Which of the crystals that contain ruthenium has the wanted density of states near the Fermi level

11 crystals that contain ruthenium. Looking for a density of states near the Fermi level of 0.400 states/eV per atom (within 0.030 states/eV per atom). One calculation per candidate, RPBE in SIESTA. Structures were relaxed beforehand with a different method, PBE.

Mean atomic mass for all candidates, known beforehand:

| candidate | structure | mean atomic mass (u) |
|---|---|---|
| Ti3CoRuMo | P4mm | 66.59 |
| SrRuO3 | Imma | 47.34 |
| Cr6IrRuN2 | P4/mmm | 63.33 |
| FeRuP | Amm2 | 62.63 |
| La2AlRuO6 | C2/m | 50.19 |
| CoNiRuSi6 | I4mm | 43.02 |
| Ru6WMo | P-6m2 | 110.78 |
| Ni2RuSi6 | Immm | 43.00 |
| Ru2Ge3 | I4/mmm | 84.01 |
| TiRuSn | P6_3/mmc | 89.22 |
| TaNb3Ru4 | Cmmm | 107.99 |

For crystals that contain ruthenium, a higher mean atomic mass mostly goes with a higher density of states near the Fermi level. That is from earlier results. We use it to pick the next candidate.

Run 1 is Ni2RuSi6. Its density of states near the Fermi level comes out at 0.235 states/eV per atom. Under target, so higher mean atomic mass next. Candidate La2AlRuO6, mean atomic mass 50.19 u. Result: 0.458 states/eV per atom. Linear estimate: mean atomic mass near 48.32 u. Nearest remaining candidate is SrRuO3, at 47.34 u. Got 0.388 states/eV per atom. The crystal we looked for is found. The search ends.